At which volume per atom does the pressure of SiO (zinc blende) reach -1.2 GPa, within 0.2 GPa? We answer this with PBE calculations in the unnamed plane-wave code. Settings available for runs: 13.836, 14.125, 14.413 and 14.702 Å³. Intermediate values are not covered.

A first run at 14.125 Å³ yields 1.3 GPa. The current result is too high, and a smaller volume means a higher pressure. The search therefore moves to 14.702 Å³ and obtains -1.2 GPa. With this result inside the tolerance, the search is complete.